Among 11 crystals that contain nickel, a crystal with a Young's modulus of 103.6 GPa, within 7.0 GPa, is sought. Candidates are calculated one after another with MACE-MPA-0, using MACE. Earlier calculations provide the volume per atom for every candidate. These values are given in the following table.

| candidate | structure | volume per atom (Å³) |
|---|---|---|
| Ni2Ir7 | P-31m | 13.85 |
| Zn2Fe3Ni5 | P4/mmm | 11.78 |
| Fe2Co3Ni2Pd | Pmm2 | 11.93 |
| CoNiPtSi6 | I4mm | 14.21 |
| Co2Ni3Si10 | I4/mmm | 13.21 |
| Fe2CoNi8Pd | P4/mmm | 11.53 |
| Ti3Co2Ni2Si5 | Pmm2 | 14.14 |
| InNi2 | C2/m | 14.15 |
| Ni5Pd | P-3m1 | 11.81 |
| Fe2Co2NiPt | Amm2 | 12.23 |
| Y3Al3NiPd2 | P-6 | 19.81 |

Earlier results show a trend for crystals that contain nickel: those with a larger volume per atom mostly have a lower Young's modulus. Candidates are chosen with this in mind. The search starts with Ni5Pd, for which the calculation gives 194.0 GPa. To bring the result down, a candidate with a larger volume per atom is needed. The next calculation is for Ni2Ir7, with a volume per atom of 13.85 Å³, and gives 447.9 GPa. Against the expected tendency, Ni2Ir7 takes the result further from the target. The volume per atom evidently does not determine the outcome alone, and the search goes on. As the value is too high, a candidate with a larger volume per atom is selected, namely CoNiPtSi6, with 14.21 Å³. Its result is 102.7 GPa. The result matches the target of 103.6 GPa within the tolerance, so this crystal is the one sought, found after three runs.